## Finding a target minimum direct gap within crystals that contain phosphorus

I look among 13 crystals that contain phosphorus for one with a minimum direct gap of 2.3 eV within 0.1 eV, calculating each candidate in turn with HSE06 in the unnamed code. All structures come from an earlier relaxation with r2SCAN. The mean atomic mass of each candidate is already known and is listed below.

| candidate | mean atomic mass (u) |
|---|---|
| Al4SbAs2P (R3m) | 51.31 |
| Ga7Sb2As2P3 (R3m) | 69.60 |
| Ag3PS4 (I-42m) | 60.35 |
| MgSnAsP (I2_12_12_1) | 62.23 |
| Sb4PIO4 (C2/m) | 70.89 |
| AlGa3P4 (Amm2) | 45.01 |
| GaIn6P7 (R3m) | 69.68 |
| AlGaSbP (P3m1) | 62.36 |
| In6SbAs2P3 (P31m) | 87.79 |
| GaP (zinc blende) | 50.35 |
| Al6As5P (Cm) | 47.29 |
| Al3SbAsP (Imm2) | 51.43 |
| AlInP2 (R3m) | 50.94 |

I chose candidates with this in mind: among crystals that contain phosphorus, earlier results show that the minimum direct gap is mostly smaller where the mean atomic mass is higher.

The first candidate is AlGaSbP, with a minimum direct gap of 0.9 eV.

Since the value is below the target, I choose AlGa3P4, whose mean atomic mass is lower at 45.01 u. Its result is 2.3 eV.

With this result, the search is complete. This is the crystal I was after.